Which of the 10 antimony vacancies has a defect formation energy within 0.07 eV of 1.76 eV? I calculated the candidates in turn with SevenNet-l3i5+D3(BJ), using SevenNet.

Listed here is the maximum shift of a host atom of each candidate, as obtained in earlier calculations.

```
candidate     crystal structure                                                                   defect  max. shift of a host atom (Å)
Sb2Te2Se                    P-1                     Sb vacancy (next to 2 Se and 4 Te), cell of 29 atoms                           0.31
BiSbTe2Se                    Cm                     Sb vacancy (next to 4 Se and 2 Te), cell of 29 atoms                           0.37
Sb4Te3Se3                  C2/m                     Sb vacancy (next to 2 Se and 4 Te), cell of 29 atoms                           0.25
Sb4Se3S3                 P2_1/m                      Sb vacancy (next to 5 S and 1 Se), cell of 39 atoms                           0.33
AlGaSbP                      Cm  Sb vacancy, −1.5% biaxial strain in the (10-10) plane, cell of 35 atoms                           0.66
Al2SbAs                      Cm                               Sb vacancy (site 1 of 2), cell of 31 atoms                           0.74
Al3SbAsP                     Cm                                             Sb vacancy, cell of 35 atoms                           0.65
BiSbTe2                    P3m1                               Sb vacancy (site 3 of 3), cell of 35 atoms                           0.15
Bi3Sb3Te4Se2               P3m1                               Sb vacancy (site 1 of 3), cell of 35 atoms                           0.22
BiSb3Te4Se2                 R3m                               Sb vacancy (site 1 of 3), cell of 29 atoms                           0.16
```

The choice of the next candidate is guided by earlier results for antimony vacancies, in which a larger maximum shift of a host atom mostly coincided with a higher defect formation energy.

The calculation for the Sb vacancy in Al3SbAsP, the first candidate, gives 2.73 eV. That is too high, so the next candidate should have a smaller maximum shift of a host atom: the Sb vacancy in Sb4Se3S3, at 0.33 Å. It gave 1.76 eV. This is the crystal in question, and the search ends after two runs.